At what strain along [010] under uniaxial stress does CaHfCo5Ni5 (Cmm2) reach a mean nearest-neighbour distance of 2.353 Å, to within 0.001 Å? Calculations with LDA in VASP answer this. The set of possible runs is fixed: -3.6, -2.4, -1.2 and 0 %.

The search begins with a run at −1.2 %, giving 2.373 Å.

As stretching a crystal usually moves its atoms apart, and the result so far is too high, −2.4 % is tried next. It yields 2.363 Å.

Drawing a straight line through the last two results puts the target at roughly −3.6 %. We therefore run at −3.6 %, the closest setting available, and get 2.353 Å.

This meets the target of 2.353 Å within the tolerance, so no further runs are needed.

For reference, all runs are set out here in chronological order.

| strain (%) | mean nearest-neighbour distance (Å) |
|---|---|
| −1.2 | 2.373 |
| −2.4 | 2.363 |
| −3.6 | 2.353 |